The search covers 8 crystals that contain fluorine, with the goal of a density of 2.769 g/cm³ within 0.100 g/cm³. One candidate at a time is calculated with revPBE+D3(BJ), run in VASP 6.6.1. Each candidate's mean atomic mass, which is already available, is given in the table below.

| candidate | mean atomic mass (u) |
|---|---|
| NaF (rock salt) | 20.99 |
| AgHF2 (R-3m) | 36.72 |
| LiHF2 (R-3m) | 11.49 |
| SrCa2F6 (P-3m1) | 31.31 |
| SrCd2F6 (P-3m1) | 47.38 |
| SrMg2F6 (P-3m1) | 27.80 |
| Sr3CdF8 (Pm-3m) | 43.94 |
| Zn3CdF8 (Pm-3m) | 38.38 |

The search is guided by a trend seen in earlier results for crystals that contain fluorine, where a higher mean atomic mass mostly comes with a higher density.

1. The first calculation, for Zn3CdF8, yields a density of 5.481 g/cm³.
2. As the result exceeds the target, we turn to a crystal with a lower mean atomic mass, namely LiHF2 (11.49 u), which yields 2.204 g/cm³.
3. Since the last result is too low, NaF is chosen next for its higher mean atomic mass of 20.99 u. The calculation gives 2.766 g/cm³.

This crystal meets the requirement, and the search is complete after three runs.